Our goal is a band gap of 2.102 eV, within 0.200 eV, among 13 crystals of space group P2_1/c. We compute the band gap of one candidate after another with PBEsol in Quantum ESPRESSO.

We already know the formation energy of each candidate from previous calculations. The values are as follows.

| candidate | formation energy (eV/atom) |
|---|---|
| CsInS3 | -0.759 |
| WSe3 | -0.067 |
| PdPtSe4 | -0.266 |
| IrMoO4 | -1.394 |
| BaZrAl2O6 | -3.083 |
| BaLa2HfO6 | -3.355 |
| Sr2TaBiO6 | -2.508 |
| KSb | -0.423 |
| CsHSO4 | -1.685 |
| FeSbS | -0.495 |
| CdSb4 | 0.087 |
| PdSeS | -0.287 |
| TiSiO4 | -2.905 |

Earlier results on crystals of space group P2_1/c point to a trend: where the formation energy is higher, the band gap is mostly smaller. This trend guides the choice.

We start with PdPtSe4, whose band gap comes out at 0.231 eV. We need a higher value, so we choose CsHSO4, with a lower formation energy of -1.685 eV/atom. Its result is 5.663 eV. Linear estimate: a formation energy of about -0.755 eV/atom. Among the remaining crystals, CsInS3 (-0.759 eV/atom) comes nearest, and its result is 1.996 eV. With this crystal the search is complete after three runs, since it is the one we are looking for.